We want the volume per atom of Si2GeC2 (R3m) to be 12.59 Å³, give or take 0.01 Å³. The setting we change is the pressure. Each run is a rev-vdW-DF2 calculation in VASP 6.6.1. The calculations can be done at 0, 0.5, 1 and 1.5 GPa. No other settings are available.

First run: at 0 GPa, we get 12.71 Å³.

With the value too high, we look to what we know: pressure lowers the volume per atom. This points to 1 GPa, which gives 12.59 Å³.

That falls within the tolerance. We are done after two runs.